Tuning the band gap of SrMgH4 (Cmc2_1) through the pressure

Using the unnamed code and PBE, we look for the pressure at which the calculated band gap of SrMgH4 (Cmc2_1) equals 2.41 eV, allowing a deviation of 0.02 eV. You are limited to the settings 0, 2, 4 and 6 GPa, and no runs can be made at values in between.

A first run at 2 GPa gives a value of 2.62 eV. Because the result is too high and a single run says nothing about the direction, we add a run at 6 GPa. The result is 2.40 eV. This result is within the tolerance, which completes the search.